Searching among crystals that contain arsenic for a chosen density

Among 12 crystals that contain arsenic, the task is to identify a crystal whose density equals 4.49 g/cm³ within 0.20 g/cm³. Each candidate in turn is calculated with PBEsol in CP2K 2026.2.

The following table gives the mean atomic mass of each candidate, which is known beforehand.

```
candidate       structure  mean atomic mass (u)
B2AsP                P3m1                 31.88
Al2In4B2Sb3As5         C2                 79.67
NbAs              WC type                 83.91
Al4SbAs3            I-42m                 56.81
Cd2As2O7             C2/m                 44.24
CdGeAs2             I-42d                 83.72
Ga2AsP              P-4m2                 61.34
Al8In2Sb4AsP5          Cm                 58.12
Al4In2Sb4AsP           Cm                 77.54
GaB2SbAs2           I-4m2                 60.49
CaNi2As2           I4/mmm                 61.46
CoAs             wurtzite                 66.93
```

The choice was guided by a trend seen in earlier results for crystals that contain arsenic, namely that a higher mean atomic mass mostly comes with a higher density. As a starting point, CdGeAs2 is calculated, giving a density of 5.38 g/cm³. The value exceeds the target, and the search therefore moves to a lower mean atomic mass. For Al4In2Sb4AsP, with a mean atomic mass of 77.54 u, the result is 4.44 g/cm³. This crystal therefore meets the target of 4.49 g/cm³, and no further candidates need to be examined.